### The biaxial strain in the (0001) plane at which SrAlGeH (P3m1) reaches a chosen longitudinal speed of sound

We look for the biaxial strain in the (0001) plane that brings the longitudinal speed of sound of SrAlGeH (P3m1) to 5.00 km/s, allowing a deviation of 0.01 km/s. Each run uses PBEsol in Quantum ESPRESSO. We are restricted to runs at -1, 0, +1 and +2 %.

The search begins with a run at 0 %, which gives 5.11 km/s.

Since the result is too high and one point alone does not give a direction, a second run follows at +2 %. The result is 4.91 km/s.

A straight line through the last two runs reaches the target at about +1.1 %. The nearest available setting is +1 %, which gives 5.01 km/s.

This meets the target of 5.00 km/s within the tolerance, and the search ends.